The aim is to find the biaxial strain in the (001) plane at which the mean nearest-neighbour distance of MnCo7 (P4/mmm) reaches 2.4224 Å, within 0.0008 Å. This is determined by calculations with PBEsol in VASP. The set of admissible settings is restricted to 0, +1, +2 and +3 %.

An initial calculation at 0 % yields 2.4065 Å. The present value is too low. As stretching a crystal usually moves its atoms apart, the appropriate next setting is +2 %. The calculation at this setting gives 2.4158 Å.

On a linear estimate from the last two runs, the target lies near +3.4 %. The closest setting available is +3 %, and the result there is 2.4220 Å. As this lies within the tolerance, the search terminates here.